Using PBEsol in VASP, we search for the biaxial strain in the (10-10) plane at which AlGaCu2O4 (P-3m1) has a mean nearest-neighbour distance of 1.9058 Å, to within 0.0020 Å. Calculations are available only at 0, +1.2, +2.4 and +3.6 %.

The calculation at 0 %, the starting point, gives 1.8751 Å. It is known that stretching a crystal usually moves its atoms apart. As the result was too low, the search moved to +1.2 % and obtained 1.8896 Å. From the last two runs, a linear estimate puts the target at about +2.5 %. The closest available setting is +2.4 %, which gives 1.9048 Å. This result lies within the tolerance, which ends the search after three runs.